Which of 13 crystals of three elements has a band gap of 3.408 eV, within 0.200 eV? We calculate the band gap for one candidate at a time with PBEsol in ABINIT 10.8.3. The geometries come from an earlier relaxation with LDA.

The mean atomic mass is already known for each candidate.

\begin{tabular}{lr}
\hline
candidate & mean atomic mass (u) \\
\hline
NaYF4 (R-3m) & 31 \\
In2CS (R3m) & 68 \\
TiCo2Sn (Heusler) & 71 \\
In4SbP3 (P-43m) & 84 \\
TiCo2Bi (Heusler) & 94 \\
ScHfN2 (P4/mmm) & 63 \\
ScInO3 (R3c) & 42 \\
MgZnO2 (P3m1) & 30 \\
K3ICl2 (P-6m2) & 53 \\
MgCuO2 (P-6m2) & 30 \\
GaIn2P3 (Cm) & 65 \\
HfSi2O6 (C222) & 37 \\
BaTiO3 (cubic perovskite) & 47 \\
\hline
\end{tabular}

Among crystals of three elements, those with a higher mean atomic mass mostly have a smaller band gap, according to earlier results. The search follows this.

1. First comes HfSi2O6, with a result of 5.052 eV.
2. Since the value is too high, the next candidate has a higher mean atomic mass. That is K3ICl2, with 53 u. Its result is 3.434 eV.

The target was 3.408 eV, and this crystal meets it. We stop after two runs.